**Crystals of space group P4/mmm: picking a crystal by its density**

The search covers 11 crystals of space group P4/mmm. The goal is a density of 6.41 g/cm³ within 0.20 g/cm³, calculated for each candidate in turn with SevenNet-0 in SevenNet.

Here is the known mean atomic mass of each candidate.

```
candidate	mean atomic mass (u)
CrNi2Mo	66.33
Fe5CoNiPt	73.99
Al4Ni3Pt	59.89
TiAl2Cu	41.34
Ba2TaBiO6	76.06
TiAlRu2	69.25
Sr2TaSbO6	57.39
MnIr	123.58
Ba2ZrSnO6	58.06
AlCo2W	82.17
Ca2TiCrO6	27.60
```

Past results for crystals of space group P4/mmm guide the search. In these crystals a higher mean atomic mass mostly means a higher density. First you compute Ba2TaBiO6 and get 7.75 g/cm³. The value is too high. Next is CrNi2Mo, whose mean atomic mass of 66.33 u is lower, and the result is 8.98 g/cm³. The result for CrNi2Mo moves away from the target, against the rule of thumb, so the mean atomic mass is not all that counts. The search continues. To bring the value down, you take TiAl2Cu, with a lower mean atomic mass (41.34 u), and obtain 4.62 g/cm³. A linear estimate from the last two results points to a mean atomic mass near 51.60 u. The closest remaining candidate is Sr2TaSbO6 (57.39 u), which yields 6.50 g/cm³. That matches the target of 6.41 g/cm³, and the search ends after four runs.